Here the task is to tune the thickness of a film with (10-10) faces until the mean nearest-neighbour distance of In3Sb2As (P-3m1) is 2.8843 Å, within 0.0050 Å. The runs are done with MACE-MPA-0 in MACE 0.3.16. The available runs cover 3.5, 7.1, 10.6 and 14.2 Å, and no other settings.

Our first run is at 10.6 Å. The result is 2.8593 Å. The value lies below the target, and one run alone does not show the direction. So we also calculate at 7.1 Å and get 2.8458 Å. The result moved away from the target, so we switch sides and calculate at 14.2 Å. It gives 2.8846 Å. This is within the tolerance, so the search ends here.